### Tuning the density of MnFe2CoNi8 (Pmm2) by strain along [010] under uniaxial stress

Using LAMMPS 22 Jul 2025 with MEAM, we searched for the strain along [010] under uniaxial stress that brought the density of MnFe2CoNi8 (Pmm2) to 8.480 g/cm³, within a tolerance of 0.006 g/cm³. Only the settings -2.4, -1.2, 0, +1.2 and +2.4 % were available for the calculations.

The starting point was 0 %, with a result of 8.548 g/cm³. The value obtained so far was too high. Since stretching a crystal usually lowers its density, the search moved to +2.4 %, which gave 8.483 g/cm³. The result was accordingly accepted as matching the target of 8.480 g/cm³, and the search was stopped.